## Finding the strain along [001] under uniaxial stress that gives Sr2CuBr2O2 (I4/mmm) the density I want

Which strain along [001] under uniaxial stress brings the density of Sr2CuBr2O2 (I4/mmm) to 5.21 g/cm³, within 0.01 g/cm³, can be answered with PBE+D3(BJ) calculations in CP2K, and that is what was done here. We can run the calculation at 0, +0.75, +1.5 and +2.25 % and at no other setting.

The first run, at 0 %, gives 5.25 g/cm³.
The value so far is too high, and since stretching a crystal usually lowers its density, the next setting to try is +0.75 %, which gives 5.22 g/cm³.
That meets the target within the tolerance, so we can stop here.